Which pressure brings the lattice parameter c of Pb5SeS4 (I4/mmm) to 29.1702 Å, within 0.0400 Å? The answer is sought with r2SCAN in VASP. Calculations are available only at the following settings: 0, 1.5, 3, 4.5 and 6 GPa.

The search begins at 0 GPa, with a result of 29.9864 Å. The value so far is too high. Since pressure usually shortens the lattice parameters, the next run moves to 3 GPa, which gives 29.5295 Å. The linear estimate from the last two runs is about 5.4 GPa. We take 6 GPa, the nearest setting available, and obtain 29.1556 Å. The result is close enough to the target of 29.1702 Å, and the search stops here.